### A crystal among crystals that contain iron with the target mean nearest-neighbour distance

Here is how I searched 9 crystals that contain iron for a mean nearest-neighbour distance of 2.73 Å, to within 0.03 Å. Each candidate was calculated separately with revPBE in the unnamed code. The mean atomic mass is already known for every candidate, and I list it below.

```
candidate,structure,mean atomic mass (u)
FeIr3,Cu3Au type,158.13
FeCoB2,Pmn2_1,34.10
FeNiB2,Pmn2_1,34.04
Lu2Fe3Si5,Ibam,65.79
FePdB2,Pmn2_1,45.97
Fe4Ni3PdB8,Cm,37.02
FeAu7,Im-3m,179.33
Sc2Fe3Ru3C2,P-4m2,58.47
Fe4NiPd3B8,Cm,42.99
```

Among crystals that contain iron, a higher mean atomic mass has mostly gone with a larger mean nearest-neighbour distance in earlier results. I let that steer which candidate to try. I started with Sc2Fe3Ru3C2, whose mean nearest-neighbour distance came out at 2.14 Å. Too low. Next I took FeIr3, whose mean atomic mass is higher (158.13 u), and got 2.72 Å. So this one fits, and I did not need to look further.